# Finding the shear strain between [001] and [110] that gives SnS2 (Fd-3m) its target minimum direct gap

Goal: find the shear strain between [001] and [110] at which the minimum direct gap of SnS2 (Fd-3m) reaches 1.10 eV, within 0.01 eV. We run PBEsol calculations in the unnamed code. We can run the calculations only at 0, +1.8, +3.6 and +5.4 %.

First run at 0 %: 1.16 eV. At the extreme setting tried first, the value is too high, so only one direction is open. The next run takes +3.6 % and returns 1.02 eV.

A straight line through the last two runs reaches the target at about +1.5 %. The nearest available setting is +1.8 %, and it gives 1.10 eV. The result falls within the tolerance, and the search ends.